### Solution: choosing the pressure that gives Ca4CI4 (I4/mmm) its wanted lattice parameter a

Problem: at which pressure does the lattice parameter a of Ca4CI4 (I4/mmm) reach 5.159 Å, within 0.009 Å? Calculations with PBEsol in ABINIT answer this. Only the following settings are available: 0, 1.5, 3 and 4.5 GPa.

Run one is made at 0 GPa and gives 5.329 Å. The value so far is too high. Since pressure usually shortens the lattice parameters, the next setting is 1.5 GPa, which gives 5.263 Å. A straight line through the last two runs reaches the target at about 3.9 GPa. The nearest available setting is 4.5 GPa, which gives 5.155 Å. The search therefore ends here, after three runs, with a result close enough to 5.159 Å.

The table below collects every run from the steps above, in the order they were carried out.

| pressure (GPa) | a (Å) |
|---|---|
| 0 | 5.329 |
| 1.5 | 5.263 |
| 4.5 | 5.155 |